The Debye temperature of crystals of space group P4/mmm: finding a suitable crystal

Among 11 crystals of space group P4/mmm, we seek one whose Debye temperature is 225.1 K, to within 20.0 K. Each candidate is calculated in turn with r2SCAN, using VASP. Earlier work has established the mean nearest-neighbour distance of all candidates. The values are as follows.

| candidate | mean nearest-neighbour distance (Å) |
|---|---|
| TiTaSi2 | 2.55 |
| LaIn2Sn | 3.32 |
| Sn2TeS | 3.06 |
| KLaTi2O6 | 2.10 |
| VIr | 2.66 |
| ZrTiC2 | 2.27 |
| Ge2TeS | 2.86 |
| CoNi | 2.43 |
| K2ICl | 3.38 |
| Pb2TeS | 3.14 |
| Ca2SeS | 2.91 |

Earlier results for crystals of space group P4/mmm show that those with a larger mean nearest-neighbour distance mostly have a lower Debye temperature. This guides the choice of the next candidate.

1. For Ca2SeS, the first candidate, the Debye temperature is found to be 387.7 K.
2. Too high a value calls for a larger mean nearest-neighbour distance. The next candidate is LaIn2Sn, at 3.32 Å, and it yields 212.2 K.

With 212.2 K, LaIn2Sn meets the target of 225.1 K. The search required two runs.